**Screening crystals of three elements for a prescribed minimum direct gap**

A crystal with a minimum direct gap of 4.056 eV within 0.100 eV is sought among 11 crystals of three elements. The calculations, performed one candidate at a time, employ HSEsol in VASP 6.6.1. All calculations were performed on structures previously relaxed at the r2SCAN level.

Known values of mean atomic mass for the candidates are given below.

| candidate | structure | mean atomic mass (u) |
|---|---|---|
| GeSnO4 | P6_3mc | 42.56 |
| Sc5InN6 | P2/m | 35.30 |
| NaLiS2 | P6_3/mmc | 23.51 |
| HfTi7O16 | P1 | 32.06 |
| HfTi3O8 | C2/m | 37.51 |
| GaInP2 | P-4m2 | 61.62 |
| LaYO3 | P3m1 | 55.16 |
| AlGeP | P3m1 | 43.53 |
| Ga4Sb3As | Cm | 89.89 |
| Li2TiO3 | C2/c | 18.29 |
| In5As4P | R3m | 90.48 |

Earlier results for crystals of three elements show that those with a higher mean atomic mass mostly have a smaller minimum direct gap. This tendency guides the choice of candidates.

The first candidate is AlGeP, with a calculated minimum direct gap of 1.772 eV. This result is too low, so a crystal with a lower mean atomic mass is chosen next: Li2TiO3, with a mean atomic mass of 18.29 u. It gives 4.033 eV. This identifies the crystal sought, and no further candidates need to be examined.